We search for the strain along a shortest lattice vector under uniaxial stress that brings the electron affinity of Bi3SbTe6 (single layer) to 4.605 eV ± 0.010 eV, using PBE in GPAW 26.7.0. No settings other than -2.4, -1.2, 0, +1.2 and +2.4 % can be run.

At 0 %, the first calculation yields 4.460 eV. With the value too low and only one point so far, the next calculation is placed at +2.4 %, which yields 4.610 eV. This meets the target within the tolerance, which ends the search.